### Effect of pressure on the lattice parameter c of Y2InN3 (P-3m1)

This section determines the pressure at which Y2InN3 (P-3m1) has a lattice parameter c of 8.042 Å, within 0.010 Å, using PBEsol in VASP. Only the following settings are available for the runs: 0, 5, 10 and 15 GPa.

Starting at 10 GPa, the calculation yields 7.964 Å. So far the value is too low. Since pressure usually shortens the lattice parameters, the next setting lies on the side that corrects this, and 5 GPa gives 8.036 Å. With this, the search is complete after two runs.